Pressure as a handle on the mean nearest-neighbour distance of HfTi3O8 (C222)

We look for the pressure at which HfTi3O8 (C222) has a mean nearest-neighbour distance of 1.921 Å, within 0.002 Å, using PBEsol in SIESTA. We can run the calculations at 0, 4, 8, 12 and 16 GPa, and at no other settings.

At 0 GPa, the first result is 1.937 Å.

So far the result is too high, and pressure usually brings the atoms closer together. That points to 4 GPa as the next setting. It gives 1.927 Å.

A straight line through the last two runs reaches the target at about 6.4 GPa. The nearest available setting is 8 GPa, which gives 1.917 Å.

No setting meets the target of 1.921 Å. The neighbouring settings 4 GPa and 8 GPa give results on either side of it, but neither falls within the tolerance. The closer one is 8 GPa, with 1.917 Å. A straight line between the two results reaches the target at about 6.4 GPa.